**Which of the crystals of space group Cmc2_1 that contain phosphorus has the wanted minimum optical phonon frequency**

One at a time, 8 crystals of space group Cmc2_1 that contain phosphorus are calculated with r2SCAN in the unnamed code until one has a minimum optical phonon frequency of 104.9 cm⁻¹, within 5.0 cm⁻¹. Earlier calculations give the volume per atom of each candidate, as listed below.

```
candidate  volume per atom (Å³)
WP2                        14.8
MoP2                       14.8
Ga2BP3                     16.9
Li2PNO2                     9.5
Ga3PN2                     13.9
Sr2ZnAsP                   26.3
Zn2PN3                     10.4
Mg2PN3                     10.8
```

For crystals of space group Cmc2_1 that contain phosphorus, earlier results link a larger volume per atom with a lower minimum optical phonon frequency in most cases. That trend steers the choice of candidate.

The first candidate is Ga3PN2, with a minimum optical phonon frequency of 115.4 cm⁻¹. That is too high, so next comes a crystal with a larger volume per atom: WP2, at 14.8 Å³. It gives 162.7 cm⁻¹. WP2 does not follow the guide: its result is further off. Volume per atom alone does not decide the matter, and the search continues. Since the value is too high, Ga2BP3 is chosen for its larger volume per atom of 16.9 Å³. Its result is 103.3 cm⁻¹. The crystal matches the target of 104.9 cm⁻¹, so no further crystals need checking.